## Target lattice parameter a of Bi2Te3 (R-3m) and the corresponding share of Bi replaced by Pb

For Bi2Te3 (R-3m), the share of Bi replaced by Pb that brings the lattice parameter a to 4.360 Å within 0.001 Å was sought through calculations with PBE+D3(BJ) in VASP. The settings available for the runs are limited to 0, 7.14, 12.5 and 25 %.

The calculation at 7.14 %, the first of the series, gave 4.374 Å.
The result exceeds the target. Since one run cannot indicate the direction, a further run was made at 12.5 %, which yielded 4.360 Å.
With this, the target was reached to within the tolerance after two runs in total.